The problem is to find which of 14 crystals of two elements has a band gap of 1.6 eV, within 0.2 eV. The band gap is calculated with EV93 in VASP, for one candidate at a time. All structures entered the calculations in the form obtained from an earlier relaxation with HSE06. We have at our disposal the mean atomic mass of each candidate, listed in the table below.

```
candidate	mean atomic mass (u)
Al2O3 (R-3c)	20.4
MgO (wurtzite)	20.2
ZnS (R3m)	48.7
Ga4C3 (R-3m)	45.0
RuSi (P2_13)	64.6
ZnO (wurtzite)	40.7
CdSe (wurtzite)	95.7
SiC (P3m1)	20.0
SnO2 (P6_3/mmc)	50.2
SiO2 (P6_3/mmc)	20.0
AlSb (zinc blende)	74.4
GeO2 (P3_121)	34.9
ZnSe (R3m)	72.2
ZnTe (R3m)	96.5
```

The choice is guided by a tendency seen in earlier results for crystals of two elements: a higher mean atomic mass mostly goes with a smaller band gap.

1. For SiC, the first candidate, the band gap is found to be 1.9 eV.
2. Since the value is too high, the next candidate should have a higher mean atomic mass. We choose Al2O3 (20.4 u), which gives 6.7 eV.
3. The result for Al2O3 has moved away from the target, contrary to the rule of thumb. Evidently the mean atomic mass is not all that determines the outcome. The search continues. Since the value is too high, the next candidate should have a higher mean atomic mass. We choose CdSe (95.7 u), which gives 1.3 eV.
4. The result falls short of the target. We therefore turn to AlSb, whose mean atomic mass is lower at 74.4 u, and obtain 1.6 eV.

The result matches the target of 1.6 eV within the tolerance, so this is the crystal we were looking for.